The target is a lattice parameter c of 14.9637 Å (within 0.0060 Å) for SrCN2 (R-3m). Calculations with PBEsol in Quantum ESPRESSO locate the required pressure. The accessible settings are limited to 0, 2, 4, 6 and 8 GPa.

At 0 GPa, the initial calculation yields 15.0453 Å. Physical reasoning sets the next step: pressure usually shortens the lattice parameters. As the value is too high, the search continues at 4 GPa and obtains 14.9655 Å. This value is within the tolerance, and the search stops here after two runs.